Among 10 crystals that contain palladium we look for a crystal whose density is 5.160 g/cm³ to within 0.400 g/cm³. Each candidate is calculated separately with LDA, using SIESTA.

The search is guided by the mean atomic mass, which is known for all candidates:

```
candidate      structure  mean atomic mass (u)
CoPdPtW             Pmmm                 136.1
In2Pd       antifluorite                 112.0
Sr2ZnPdO4         P4/mmm                  51.4
CuAgPdSn           F-43m                  99.1
PdIrGe          P6_3/mmc                 123.8
NiPdPt2Si4            Pm                  83.5
NiPdTe2Se2          P2/m                  96.4
PdSb2S6             C2/m                  60.3
PdSe2               Pbca                  88.1
BaPdO2            P4/mmm                  68.9
```

Earlier results for crystals that contain palladium show that those with a higher mean atomic mass mostly have a higher density. This guides the choice of candidates. The calculation for NiPdTe2Se2, the first candidate, gives a density of 7.787 g/cm³. This is too high, so a crystal with a lower mean atomic mass is taken next: NiPdPt2Si4, with 83.5 u. It gives 9.993 g/cm³. The result for NiPdPt2Si4 departs from the expected trend and takes the value away from the target, so the mean atomic mass cannot be all that matters. The search continues. Since the value exceeds the target, we turn to a crystal with a lower mean atomic mass, Sr2ZnPdO4 (51.4 u). Its result is 5.237 g/cm³. This matches the target of 5.160 g/cm³ within the tolerance. The crystal sought has been found.